# Finding the biaxial strain in the (0001) plane that gives ZnSe (wurtzite) a chosen density

The question here is at which biaxial strain in the (0001) plane the density of ZnSe (wurtzite) reaches 5.296 g/cm³, to within 0.010 g/cm³. We answer it with PBEsol calculations in GPAW. The runs are restricted to -1, 0, +1 and +2 %. No other settings can be used.

The search begins with a run at 0 %, giving 5.368 g/cm³. The value so far is too high. Since stretching a crystal usually lowers its density, the next run moves to +1 %, which gives 5.294 g/cm³. This is within tolerance. The answer is +1 %, where the value is 5.294 g/cm³, found after two runs. An interpolation between the runs puts exactly 5.296 g/cm³ at roughly +0.97 %.